For ZrHfSiGeO8 (I-4m2), the transverse strain is to be brought to 0.51 % within 0.10 % by choosing the strain along [110] under uniaxial stress. Runs use PET-OMat-S in UPET 0.3.1. The choice is restricted to -3, -1.5, +1.5 and +3 %.

A first run is made at +1.5 %. It gives -0.53 %. The value so far is too low. Since a crystal that is stretched in one direction usually shrinks across it, the next setting is -1.5 %, on the side this points to. It gives 0.54 %. The result is within the tolerance. The search is complete after two runs.